Here 11 crystals of space group P3m1 that contain carbon are searched for a formation energy of 0.30 eV/atom, within 0.05 eV/atom, with one candidate at a time calculated by PBE in GPAW.

The volume per atom of each candidate is known from earlier calculations and is listed below.

| candidate | volume per atom (Å³) |
|---|---|
| Si3Sn2C5 | 12.798 |
| HfMoC | 14.236 |
| Si5C | 17.046 |
| NbSi3Ge2C2 | 14.533 |
| HfTiCN | 11.158 |
| NbCrCN | 9.733 |
| Si2GeSnC2 | 15.843 |
| Nb2WCN2 | 10.789 |
| Ge3Sn2Pb4C3 | 24.027 |
| HfSi7C8 | 11.214 |
| Ti3Ta5C4 | 13.539 |

For crystals of space group P3m1 that contain carbon, earlier results indicate that the formation energy is mostly higher where the volume per atom is larger. The search uses this as a guide.

The first candidate is Nb2WCN2, and its formation energy comes out as -0.78 eV/atom.

Since the result is too low, the next candidate has a larger volume per atom. This is Si5C, at 17.046 Å³, and it gives 0.27 eV/atom.

Since this is within the tolerance of the target value, this crystal is the one that was looked for, found after two runs.